**Searching among crystals that contain oxygen for a chosen density**

We look for a crystal with a density of 7.3 g/cm³, within 0.2 g/cm³, among 8 crystals that contain oxygen. Each candidate is calculated separately with PET-OMat-S, using UPET 0.3.1. The following table lists the candidates together with their known mean atomic mass.

```json
[
  {"candidate": "TiRuBi2O6 (C2/m)", "mean atomic mass (u)": 66.3},
  {"candidate": "HfWSi2O8 (Imm2)", "mean atomic mass (u)": 45.5},
  {"candidate": "Zn4CdO5 (I-4m2)", "mean atomic mass (u)": 45.4},
  {"candidate": "HfIrRu2O8 (C2/m)", "mean atomic mass (u)": 58.4},
  {"candidate": "PbZrO3 (P4mm)", "mean atomic mass (u)": 69.3},
  {"candidate": "SrTaNO2 (I4/mcm)", "mean atomic mass (u)": 62.9},
  {"candidate": "LiCo2S2O2 (Cm)", "mean atomic mass (u)": 31.6},
  {"candidate": "SrCaTi2O6 (Fm-3m)", "mean atomic mass (u)": 31.9}
]
```

Among crystals that contain oxygen, a higher mean atomic mass has mostly gone together with a higher density in earlier results, and the search uses this as a guide.

1. The first candidate is TiRuBi2O6, and its density comes out as 8.6 g/cm³.
2. Since the last result is too high, HfIrRu2O8 is chosen next for its lower mean atomic mass of 58.4 u. The calculation gives 8.6 g/cm³.
3. To bring the value down toward the target, we move to a lower mean atomic mass with HfWSi2O8, whose mean atomic mass is 45.5 u. Its result is 7.3 g/cm³.

This crystal is therefore the one that was looked for, and the search ends here.